### Which of the crystals that contain tellurium has the wanted band gap

Find which of 16 crystals that contain tellurium has a band gap within 0.1 eV of 5.6 eV. Each candidate is calculated in turn, using G0W0@PBE in VASP 6.6.1. The crystal structures had previously been relaxed with r2SCAN.

The candidates are listed below with their mean atomic mass, which is known beforehand.

| candidate | mean atomic mass (u) |
|---|---|
| Ba2TeS (R-3m) | 109 |
| ScAgTeS (Pmm2) | 78 |
| Sn4Te2SeS (Pm) | 105 |
| Pb2TeO5 (C2/m) | 78 |
| CdTe (wurtzite) | 120 |
| CaAlInTe2S2 (C2) | 72 |
| Mg2TeS (P4/mmm) | 52 |
| LiInTe2 (I-42d) | 94 |
| Pb2TeSe (P4/mmm) | 155 |
| MgTe (zinc blende) | 76 |
| BaTiTe3 (P3m1) | 114 |
| HgPbTe2 (P3m1) | 166 |
| ZrSnTeS3 (P1) | 72 |
| PbTe (P6_3/mmc) | 167 |
| Li2HfTeO6 (R3) | 42 |
| Y2Te2O (P-6m2) | 90 |

Among crystals that contain tellurium, a higher mean atomic mass has mostly gone with a smaller band gap in earlier results, and we use this to choose. Starting with BaTiTe3, the calculated band gap is 0.7 eV. Too low, so Li2HfTeO6 is tried next, with its lower mean atomic mass of 42 u. Result: 5.6 eV. That matches the target within the tolerance, and the search is complete after two runs.